We want to find the strain along [1-100] under uniaxial stress at which GaInSb2 (P3m1) has a transverse strain of 0.36 %, allowing a tolerance of 0.05 %. The calculations use PBE in VASP. We were able to run the calculations at -2, -1, +1 and +2 %, and at no other settings.

At -1 %, the starting point, the result is 0.24 %. Because a crystal that is stretched in one direction usually shrinks across it, a result that is too low tells us which side of the range to try next. We therefore choose -2 % and obtain 0.50 %. The search ends without a setting inside the tolerance. The target of 0.36 % falls between the results for -2 % and -1 %, which are adjacent among the available settings, yet both miss it. -1 % comes closest, with 0.24 %. Interpolating linearly between the two gives an estimate of about -1.5 %.